The density of WMoO6 (P4/nmm) is to be brought to 5.76 g/cm³, within 0.02 g/cm³, by adjusting the pressure. Each run is a PBE calculation in VASP 6.6.1. Runs can be performed only at 0, 2.5, 5 and 10 GPa.

The first calculation, at 2.5 GPa, yields 5.52 g/cm³.

The search has so far produced a value that is too low. Because pressure raises the density, it proceeds to 5 GPa, where the result is 5.61 g/cm³.

The straight line through the two most recent results meets the target at about 9.2 GPa. The nearest possible setting is 10 GPa, and it gives 5.77 g/cm³.

This falls within the tolerance of the target, so the search ends.